At which biaxial strain in the (111) plane does the strain normal to the plane of CuBC4N4 (P-43m) come to −1.636 %, within 0.400 %? Calculations with PBEsol, carried out in CP2K, are used to answer this. Only the settings -2.4, -1.2, +1.2 and +2.4 % are available for the runs.

The search begins at −1.2 %, where the result is 1.790 %. The current value is too high. It is known that a crystal that is stretched in a plane usually gets thinner across it, so the search continues with +2.4 %, which yields −3.612 %. A straight line through the last two runs reaches the target at about +1.1 %. The nearest available setting is +1.2 %, which gives −1.862 %. This result is acceptable within the tolerance, which ends the search.

All of the runs discussed above appear in the following table, in chronological order.

\begin{tabular}{lr}
\hline
strain (\%) & normal strain (\%) \\
\hline
-1.2 & 1.790 \\
2.4 & -3.612 \\
1.2 & -1.862 \\
\hline
\end{tabular}